Searching crystals of space group P-3m1 for a target minimum direct gap

Among 14 crystals of space group P-3m1, you look for a minimum direct gap of 1.55 eV, with a tolerance of 0.20 eV. The calculations run one by one in FLEUR with LDA. All calculations use geometries relaxed beforehand with PBEsol.

For each candidate you already know the mean atomic mass, as listed here.

\begin{tabular}{lr}
\hline
candidate & mean atomic mass (u) \\
\hline
Lu2InN3 & 84.5 \\
CaMg2Sb2 & 66.4 \\
RbAu3Se2 & 139.1 \\
CaCd2P2 & 65.4 \\
BaCa2F6 & 36.8 \\
SrZn2N2 & 49.3 \\
Lu2SeO2 & 92.2 \\
CaMg2Bi2 & 101.3 \\
ScAgSe2 & 77.7 \\
CaMg2As2 & 47.7 \\
ScGa2InO6 & 39.5 \\
Y2O3 & 45.2 \\
Y2SO2 & 48.4 \\
Ga2InN3 & 49.4 \\
\hline
\end{tabular}

We pick candidates with a simple rule that holds for crystals of space group P-3m1: a higher mean atomic mass usually comes with a smaller minimum direct gap.

You start with ScGa2InO6, which gives 2.29 eV. Since the value exceeds the target, Ga2InN3 comes next, with a higher mean atomic mass of 49.4 u. It gives 1.13 eV. From a linear estimate, the target sits at a mean atomic mass of about 45.8 u. Y2O3, with 45.2 u, is the nearest candidate left and gives 4.53 eV. The result lies above the target. You move to a higher mean atomic mass and pick SrZn2N2 (49.3 u), which yields 0.61 eV. The value is too low. Next is CaMg2As2, whose mean atomic mass of 47.7 u is lower, and the result is 1.50 eV. The value is close enough to 1.55 eV, so this crystal is the answer.